Matching a wanted maximum zone-centre phonon frequency without LO shift within crystals of space group P-43m

The task is to find, among 11 crystals of space group P-43m, a crystal whose maximum zone-centre phonon frequency without LO shift is 368.8 cm⁻¹ within 20.0 cm⁻¹. Calculations with MACE-MPA-0+D3(BJ) in MACE 0.3.16 treat one candidate after another.

Each candidate's mean atomic mass is already available, as listed here.

```
candidate,mean atomic mass (u)
GaIn3Sb4,112.7
Sn3As4,93.7
BaNaIn3P4,69.9
Li3SbO4,25.8
NaSrIn3P4,64.3
VCu3Se4,69.7
NbAg3Se4,91.6
GaIn3P4,67.3
VCu3Te4,94.0
VCu3S4,46.2
NbCu3O4,43.4
```

For crystals of space group P-43m, previous calculations show a trend: as the mean atomic mass rises, the maximum zone-centre phonon frequency without LO shift mostly falls. A higher mean atomic mass therefore suggests a lower maximum zone-centre phonon frequency without LO shift.

We begin with GaIn3Sb4. Its maximum zone-centre phonon frequency without LO shift comes out as 197.8 cm⁻¹. Since the value falls short of the target, NbAg3Se4 follows, with a lower mean atomic mass of 91.6 u. It yields 256.6 cm⁻¹. A straight line through the last two results puts the target at a mean atomic mass of about 51.3 u. Of the remaining candidates, VCu3S4 comes nearest, with 46.2 u, and it gives 426.6 cm⁻¹. The last two results, joined by a straight line, reach the target at a mean atomic mass of about 61.6 u. Next comes NaSrIn3P4, the closest left at 64.3 u, which gives 366.7 cm⁻¹. Its value matches the target of 368.8 cm⁻¹ within the tolerance, so this is the crystal the search looked for.